# Searching crystals of space group Immm for a wanted band gap

Among 10 crystals of space group Immm, we looked for one with a band gap of 2.0 eV, within 0.1 eV. The band gap was calculated with r2SCAN in the unnamed code, candidate by candidate.

The mean atomic mass was already known for every candidate. It is listed below.

```
candidate  mean atomic mass (u)
SiSnPb2O8                 57.43
HfGe3O8                   43.70
HfSn3O8                   55.22
BaSrCo6O8                 44.16
Y2TaP3O                   66.81
Na2PtO2                   54.61
Zr2HfN3                   67.16
In3SbTe2                 120.24
HfSi3O8                   32.56
Nb2PtSi2                  87.41
```

We relied on a trend seen in crystals of space group Immm. Where the mean atomic mass was higher, the band gap was mostly smaller. The next candidate was picked on that basis. The first candidate was In3SbTe2. Its band gap came out as 0.0 eV. The result was below the target. We chose Nb2PtSi2, whose mean atomic mass was lower at 87.41 u. It gave 0.0 eV. That was too low. So a crystal with a lower mean atomic mass came next: Na2PtO2, with 54.61 u. It gave 2.0 eV. This crystal met the target of 2.0 eV. The search ended.